Which of the crystals of three elements has the wanted minimum direct gap?

The aim here is to find, among 9 crystals of three elements, one with a minimum direct gap of 6.288 eV to within 0.200 eV. Each candidate is calculated in turn using RPBE in GPAW. The structures used here come from a prior relaxation with PBE.

For guidance, the table below gives the known mean atomic mass of every candidate.

| candidate | mean atomic mass (u) |
|---|---|
| Sr3SiSe (P3m1) | 74.0 |
| SiGeO4 (C222_1) | 27.5 |
| Zr3GeO8 (I-42m) | 39.5 |
| SnSiO4 (P-42_1m) | 35.1 |
| BiNO4 (I4_1/amd) | 47.8 |
| GeSnO3 (Amm2) | 47.9 |
| LiAlO2 (R-3m) | 16.5 |
| MgSn2O3 (P3m1) | 51.6 |
| Si3GeO8 (C2) | 23.7 |

For crystals of three elements, a higher mean atomic mass has mostly gone along with a smaller minimum direct gap in earlier results. That trend guides which candidate to try. First up is MgSn2O3, which gives 0.534 eV. The last result is too low, which points to a crystal with a lower mean atomic mass. For Si3GeO8, with 23.7 u, we get 4.842 eV. With the result below the target, we try LiAlO2, whose mean atomic mass of 16.5 u is lower. Its result is 6.351 eV. It therefore matches the target of 6.288 eV, and the search is complete.